### Matching a target bulk modulus within crystals of space group P-3m1

We calculate the bulk modulus of 11 crystals of space group P-3m1 one by one with PET-OMAD-S in UPET 0.3.1 until one reaches 48.4 GPa within 9.0 GPa. The following table collects the formation energy of the candidates from earlier calculations.

```json
[
  {"candidate": "CsAu3Se2", "formation energy (eV/atom)": -0.39},
  {"candidate": "Mg3Bi2", "formation energy (eV/atom)": -0.24},
  {"candidate": "In2PdSi2", "formation energy (eV/atom)": 0.02},
  {"candidate": "Sc2InN3", "formation energy (eV/atom)": -1.32},
  {"candidate": "Hf2TaC2N", "formation energy (eV/atom)": -1.29},
  {"candidate": "Zr2VC3", "formation energy (eV/atom)": -0.74},
  {"candidate": "Y3Si2Br", "formation energy (eV/atom)": -0.98},
  {"candidate": "Pb3Te2S", "formation energy (eV/atom)": -0.42},
  {"candidate": "Be2AlRh3", "formation energy (eV/atom)": -0.78},
  {"candidate": "Hf2VN3", "formation energy (eV/atom)": -1.65},
  {"candidate": "Hf4Ta2CN5", "formation energy (eV/atom)": -1.54}
]
```

For crystals of space group P-3m1, earlier results show that the bulk modulus mostly falls as the formation energy rises, with a higher formation energy giving a lower bulk modulus. This steers the search. We start with CsAu3Se2, which gives 10.5 GPa. Too low. We therefore turn to Zr2VC3, whose formation energy is lower at -0.74 eV/atom, and obtain 243.8 GPa. A linear estimate from the last two results suggests a formation energy of roughly -0.45 eV/atom. The closest remaining candidate is Pb3Te2S, with -0.42 eV/atom, whose calculation yielded 45.3 GPa. This is the crystal in question, and the search ends after three runs.